We want the biaxial strain in its plane that brings the minimum direct gap of TlI (single layer) to 3.241 eV, allowing 0.010 eV either way. Calculations with SCAN in VASP 6.6.1 settle this. Calculations are only available at the following settings: 0, +1.5, +3 and +4.5 %.

The first run, at +1.5 %, gives 3.129 eV. Too low so far. Since one run gives no direction, we add a run at +3 % and get 3.190 eV. A straight line through the last two runs reaches the target at about +4.3 %. The nearest available setting is +4.5 %, which gives 3.240 eV. That is inside the tolerance for a target of 3.241 eV, so we stop after three runs.